We search 13 crystals that contain iodine for one with an effective hole mass of 0.667 mₑ to within 0.020 mₑ. Candidates are calculated one after another using PBEsol in Quantum ESPRESSO.

Values of the band gap are already available for all candidates from earlier calculations and are summarized in the following table.

| candidate | structure | band gap (eV) |
|---|---|---|
| CsI | rock salt | 3.91 |
| CsRb3I4 | Pm-3m | 3.75 |
| NaIBr2O2 | Cmcm | 2.00 |
| Ca6AsP2I3 | C2/m | 1.44 |
| TlBiI4 | Cmmm | 0.77 |
| Ca2AsI | R-3m | 1.37 |
| Cs4I3Br | Im-3m | 3.89 |
| Na3Li3I2Cl4 | P2/m | 2.96 |
| CsCu2I3 | Cmcm | 1.85 |
| SrIF | P6_3/mmc | 3.59 |
| RbLi3I4 | Pm-3m | 3.32 |
| RbI | rock salt | 3.79 |
| RbAgI2 | P-3m1 | 2.09 |

Among crystals that contain iodine, a larger band gap has mostly gone together with a larger effective hole mass in earlier results, and the choice of candidates is guided by this. The first candidate is Cs4I3Br, with an effective hole mass of 0.806 mₑ. Because this is too high, the search moves to SrIF, a crystal with a smaller band gap of 3.59 eV. Its result is 0.668 mₑ. The search thus ends with this crystal, which meets the target within the tolerance.